Matching a target maximum zone-centre phonon frequency without LO shift within crystals of space group P4/mmm

To find which of 11 crystals of space group P4/mmm has a maximum zone-centre phonon frequency without LO shift of 686.83 cm⁻¹ within 20.00 cm⁻¹, candidates are calculated one at a time with MACE-MPA-0 in MACE. For each candidate, the mean nearest-neighbour distance is already known from earlier calculations:

| candidate | mean nearest-neighbour distance (Å) |
|---|---|
| GaCo4Ru3 | 2.571 |
| ZrHfV2N4 | 2.172 |
| LaLuSc2O6 | 2.181 |
| InPb2SbO6 | 2.184 |
| ZrHgSeO2 | 2.366 |
| In3Cu | 2.951 |
| Ta3Ru5W2 | 2.738 |
| VWGe4 | 2.676 |
| Hg2Sn2Te3Se | 3.059 |
| GaCo4Ni3 | 2.486 |
| NiPdSn4 | 2.771 |

In earlier results for crystals of space group P4/mmm, mean nearest-neighbour distance and maximum zone-centre phonon frequency without LO shift have mostly moved in opposite directions, a larger mean nearest-neighbour distance going with a lower maximum zone-centre phonon frequency without LO shift. This helps decide which candidate to try. Starting with Hg2Sn2Te3Se, the maximum zone-centre phonon frequency without LO shift comes out at 99.19 cm⁻¹. That is too low, so a crystal with a smaller mean nearest-neighbour distance comes next: InPb2SbO6, whose mean nearest-neighbour distance is 2.184 Å. It gives 681.61 cm⁻¹. Since the value is within the tolerance, this crystal is the answer, and no further crystals need to be checked.